The aim is to locate the thickness of a film with (110) faces for which the mean nearest-neighbour distance of Al2Cu (antifluorite) comes to 2.452 Å within 0.001 Å, using PET-OMAD-S in UPET. We can run the calculation at 4.1, 6.1, 8.1 and 10.1 Å and at no other setting.

A first calculation at 8.1 Å comes out at 2.466 Å. The result lies above the target, and a second run at 4.1 Å is needed to see which way the value moves. It comes out at 2.452 Å. That meets the target within the tolerance, so we can stop here.